### Adjustment of biaxial strain in the (001) plane to a target mean nearest-neighbour distance in AlGa4InSb6 (Cm)

The question is at which biaxial strain in the (001) plane the mean nearest-neighbour distance of AlGa4InSb6 (Cm) reaches 2.598 Å, within 0.003 Å. It is answered by calculations with LDA in CP2K. At settings other than -3, -1.5, 0, +1.5 and +3 %, no runs could be done.

The search begins at 0 %, where the result is 2.635 Å.

It is known that stretching a crystal usually moves its atoms apart. With the current value too high, the search therefore moves to −1.5 %, where the result is 2.618 Å.

A straight line through the last two runs reaches the target at about −3.3 %. The nearest available setting is −3 %, which gives 2.600 Å.

Since this value satisfies the tolerance, the search terminates after three runs.

The runs described above are listed below in the order in which they were carried out.

| strain (%) | mean nearest-neighbour distance (Å) |
|---|---|
| 0 | 2.635 |
| −1.5 | 2.618 |
| −3 | 2.600 |